This brief looks among 13 crystals that contain gallium for one with a bulk modulus of 184.84 GPa, with a tolerance of 6.00 GPa. Runs use PET-MAD-S 1.6+D3(BJ) in UPET, one candidate at a time.

Earlier calculations supply the following mean nearest-neighbour distances for the candidates.

| candidate | mean nearest-neighbour distance (Å) |
|---|---|
| Al4GaInN6 (P1) | 1.91 |
| Al3Ga3Sb3As2P (P31m) | 2.47 |
| Ga2In2Se3S (P3m1) | 2.53 |
| Al3GaIn2N6 (P31c) | 1.93 |
| GaInSb2 (Cm) | 2.70 |
| Ga2SeS (Cm) | 2.36 |
| Ga3In2N5 (C2) | 1.99 |
| Sc5Ga2InN8 (P1) | 2.03 |
| Ga8Se7S (P3m1) | 2.44 |
| AlGa4InAs6 (P3m1) | 2.46 |
| AlGaAg2Se4 (I-4) | 2.45 |
| GaSe (R3m) | 2.45 |
| Al2Ga2InP5 (Cm) | 2.37 |

I rely on a trend from earlier results for crystals that contain gallium: those whose mean nearest-neighbour distance is larger mostly have a bulk modulus that is lower.

My first run is for GaSe. The bulk modulus is 32.80 GPa. Too low. I pick Al3GaIn2N6, with a smaller mean nearest-neighbour distance of 1.93 Å, and get 187.55 GPa. This crystal fits the requirement. Search complete.